Here the biaxial strain in the (100) plane is varied until the band gap of Nb2O5 (C2/m) comes to 3.856 eV, allowing 0.009 eV either way. Each run is an HSE06 calculation in the unnamed plane-wave code. The set of settings is fixed at -1.5, -0.75, 0, +0.75 and +1.5 %, and runs outside that set are not possible.

I started at -0.75 %, which gives 3.800 eV. The result falls short of the target, but one point gives no direction. A run at -1.5 % gives 3.749 eV. From a straight line through the two most recent results, the target should be at about +0.07 %. The run at 0 %, as close as possible to that, gives 3.856 eV. This result is close enough to 3.856 eV, and the search ends after three runs.